Calculations with G0W0@PBE in VASP 6.6.1 are used to find which of 11 crystals of space group P-6m2 that contain oxygen has a minimum direct gap of 4.81 eV. Candidates are taken one by one, and a deviation of up to 0.10 eV is accepted. The structures come from an earlier relaxation with PBEsol.

For each candidate, the mean atomic mass is already available:

| candidate | mean atomic mass (u) |
|---|---|
| CaPbO2 | 69.8 |
| Y2ScAlO6 | 34.6 |
| Y2GaInO6 | 45.8 |
| BaSrO2 | 64.2 |
| Al2CO | 20.5 |
| SnSiO4 | 35.1 |
| BaCaO2 | 52.4 |
| GaInBi2O6 | 69.8 |
| LaAlO3 | 42.8 |
| LaYO3 | 55.2 |
| SrCaO2 | 39.9 |

In crystals of space group P-6m2 that contain oxygen, as earlier results show, the minimum direct gap mostly falls as the mean atomic mass rises: a higher mean atomic mass goes with a smaller minimum direct gap. This guides the search. The first candidate is BaCaO2. Its minimum direct gap comes out as 4.36 eV. Too low. The search moves to a lower mean atomic mass and takes Y2GaInO6 (45.8 u). Its result is 4.13 eV. This is against the rule of thumb: Y2GaInO6 lies further from the target. Other factors besides the mean atomic mass matter. The search continues. Since the value is too low, Y2ScAlO6 is chosen next for its lower mean atomic mass, 34.6 u. It gives 5.47 eV. The last two results, on a straight line, point to a mean atomic mass of about 40.1 u. Among those left, SrCaO2 is closest with 39.9 u. Its result is 4.81 eV. That settles it: this is the crystal that was looked for.